Our goal is a crystal with a longitudinal speed of sound of 2.31 km/s, within 0.08 km/s, chosen from 9 crystals that contain bismuth. The calculations use PET-MAD-S 1.6 in UPET, and we run them for one candidate at a time.

The following table gives the mean atomic mass of each candidate. These values are known before the search begins.

<table>
<tr><th>candidate</th><th>structure</th><th>mean atomic mass (u)</th></tr>
<tr><td>CaZn2BiP</td><td>Pmmm</td><td>82</td></tr>
<tr><td>La4Bi3Sb</td><td>Pm-3m</td><td>163</td></tr>
<tr><td>Al4Bi2SbP</td><td>I-42m</td><td>85</td></tr>
<tr><td>TaNb3Bi2As2</td><td>Cm</td><td>128</td></tr>
<tr><td>BiSbO4</td><td>Cmmm</td><td>66</td></tr>
<tr><td>Mg2CdBi2</td><td>P-3m1</td><td>116</td></tr>
<tr><td>Ca2Bi</td><td>I4/mmm</td><td>96</td></tr>
<tr><td>Bi7As</td><td>R3m</td><td>192</td></tr>
<tr><td>K2ZnCdBi2</td><td>P-6m2</td><td>112</td></tr>
</table>

Among crystals that contain bismuth, a higher mean atomic mass mostly goes together with a lower longitudinal speed of sound, as earlier results show. This gives us a useful hint for choosing the next candidate.

We begin the search with TaNb3Bi2As2. The result is 4.74 km/s. The result is above the target. Moving to a higher mean atomic mass leads to Bi7As, whose mean atomic mass is 192 u. The calculation gives 2.28 km/s. This falls within the tolerance, so the search is complete after two runs, and this crystal is our answer.